## Choosing the share of Sn replaced by Si that gives SnO2 (Pbcn) a wanted formation energy

We look for the share of Sn replaced by Si at which SnO2 (Pbcn) has a formation energy of -1.8399 eV/atom. A deviation of up to 0.0500 eV/atom is accepted. The calculations use MACE-MPA-0 in MACE. We can run calculations at the following settings only: 0, 25, 50, 75 and 100 %.

A first calculation at 50 % yields -2.1652 eV/atom.

This value is too low. One run does not show which way to go. A second run is therefore made at 0 %. It gives -1.8096 eV/atom. That meets the target of -1.8399 eV/atom. No further runs are needed.